The search looked for a net spin moment per atom of 0.31 μB, within 0.04 μB, among 9 films with (100) faces. Each candidate was calculated in turn in SIESTA 5.4.2 at the optB88-vdW level. The crystal structures had been relaxed with PBEsol before these calculations.

The density of states near the Fermi level of each candidate, known from earlier calculations, was as follows.

\begin{tabular}{lrrr}
\hline
candidate & crystal structure & film & DOS within 0.2 eV of the Fermi level (states/eV per atom) \\
\hline
CoRuSi2(100) & P2\_1 & 4.6 Å & 0.9 \\
CoNiCu(100) & Imm2 & 3.7 Å & 1.3 \\
CoPdGe(100) & P4/nmm & 7.1 Å & 1.1 \\
ZrFe2Si2(100) & I4/mmm & 5.7 Å & 1.1 \\
LaYFe2Si2(100) & – & 8 Å, Y at the surface & 0.8 \\
CoPd(100) & Pmmn & 4.0 Å & 1.3 \\
Ti2V2CN(100) & C2/m & 6.8 Å & 0.9 \\
TiCrO4(100) & Cmmm & 12.7 Å & 0.4 \\
Co4NiPt2(100) & C2/m & 4.2 Å & 1.3 \\
\hline
\end{tabular}

The search was guided by a trend seen earlier for films with (100) faces: where the density of states near the Fermi level was higher, the net spin moment per atom was mostly larger as well.

First, LaYFe2Si2(100) was taken, giving a net spin moment per atom of 0.37 μB.

The value lay above the target, so TiCrO4(100), with a lower density of states near the Fermi level (0.4 states/eV per atom), followed. It gave 0.33 μB.

This crystal matched the target of 0.31 μB, and the search was ended after two runs.